## Al2Ga6P7N (Pm): finding the right biaxial strain in the (100) plane for a target mean nearest-neighbour distance

We want the mean nearest-neighbour distance of Al2Ga6P7N (Pm) at 2.2910 Å, within 0.0010 Å, and need the biaxial strain in the (100) plane that gets us there. Method: PBE, program: Quantum ESPRESSO. The available settings are limited to -1.6, -0.8, 0, +0.8 and +1.6 %, and the answer must be sought among these.

We started at 0 % and got 2.2784 Å.

The value so far is too low. Since stretching a crystal usually moves its atoms apart, the next run uses +1.6 %, which gives 2.2916 Å. That matches 2.2910 Å within the tolerance. Search finished.